At which biaxial strain in the (001) plane does the volume per atom of Mg3ZnO4 (C2/m) reach 9.47 Å³, within 0.01 Å³? Calculations with rigid-ion Morse in LAMMPS answer this. Calculations are available only at the following settings: 0, +0.5, +1 and +1.5 %.

Starting at 0 %, the run gives 9.41 Å³.

The value so far is too low. Since stretching a crystal usually gives it more volume, the next run moves to +0.5 %, which gives 9.47 Å³.

The search is complete, since the result now meets the target of 9.47 Å³ within the tolerance. It used two runs.